# Selection of crystals that contain barium by band gap

The target is a band gap of 0.50 eV, with a tolerance of 0.10 eV. The candidates are 11 crystals that contain barium. The band gap comes from PBEsol calculations in GPAW 26.7.0, one crystal at a time. Structures were relaxed beforehand with PBE. For all candidates, the mean atomic mass is known in advance. It is listed here.

```
candidate           mean atomic mass (u)
BaSr2Ru3O9 (Cmmm)                     51
BaMgTi2O6 (Pmm2)                      35
BaZrAl2Se6 (I-42m)                    76
BaPd2As2 (I4/mmm)                    100
Ba2SnO4 (I4/mmm)                      65
BaMgCd4Sb4 (P2/m)                    110
Ba2TaInO6 (P4/mmm)                    67
Ba2SrTi3O9 (P4mm)                     43
BaCaTi2O6 (Pmm2)                      37
BaSrTi2O6 (P4/mmm)                    42
Ba2ZrS4 (I4/mmm)                      71
```

Among crystals that contain barium, those with a higher mean atomic mass mostly have a smaller band gap. The search uses this as a guide.

The first candidate is BaMgTi2O6. Its band gap comes out at 2.56 eV. The result is above the target. The next candidate should have a higher mean atomic mass. BaZrAl2Se6, at 76 u, gives 0.00 eV. A linear estimate from the last two results gives a mean atomic mass of about 68 u. The closest remaining candidate is Ba2TaInO6, at 67 u. The result is 0.71 eV. The last two points, joined by a straight line, reach the target near a mean atomic mass of 70 u. Ba2ZrS4 is the nearest candidate left (71 u). It gives 0.54 eV. That is close enough to 0.50 eV. This crystal is the one looked for.